Which of 10 crystals that contain aluminium has a formation energy of -0.80 eV/atom, within 0.03 eV/atom? The formation energy is calculated with PET-MAD-S 1.6 in UPET 0.3.1, one candidate at a time. The following table lists the known mean atomic mass of each candidate:

| candidate | structure | mean atomic mass (u) |
|---|---|---|
| ZnAl2P2I2 | P1 | 62 |
| YAl3In4N8 | Cm | 46 |
| Al5SbAs3P | Cm | 51 |
| AlGa2Sb2As | P3m1 | 81 |
| AlIn4Sb2As3 | C2 | 95 |
| Al3Ga2BN6 | Cm | 26 |
| LaAlHg2 | Heusler | 142 |
| LiAlCd2Se4 | I-42m | 72 |
| Al2CuSn | P4mm | 59 |
| Y4AlGaIn4N10 | Pm | 53 |

In earlier results for crystals that contain aluminium, those with a higher mean atomic mass mostly had a higher formation energy. This rule shapes which candidate comes next.

The search opens with Al2CuSn. Its formation energy is 0.12 eV/atom. That is too high, so the next candidate should have a lower mean atomic mass. The choice is Al3Ga2BN6, whose mean atomic mass is 26 u. It gives -1.10 eV/atom. Following a straight line through the last two points leads to a mean atomic mass of about 34 u. Among the remaining crystals, YAl3In4N8 is closest, at 46 u. It yields -0.81 eV/atom. This crystal matches -0.80 eV/atom closely enough. The search is over.